Using VASP with PBE+D3(BJ), a series of runs is made to locate the biaxial strain in the (0001) plane at which the in-plane stress of VInP2Br2 (P-6m2) matches 0.63 GPa to within 0.10 GPa. The available runs are restricted to -1, -0.5, +0.5 and +1 %.

The search begins at −1 %, where the value is −1.30 GPa.

The value so far is too low. Since more stretching needs more tensile stress, the next setting lies on the side this indicates, and +0.5 % gives 0.61 GPa. That lies within tolerance of the target of 0.63 GPa, and the search stops after two runs.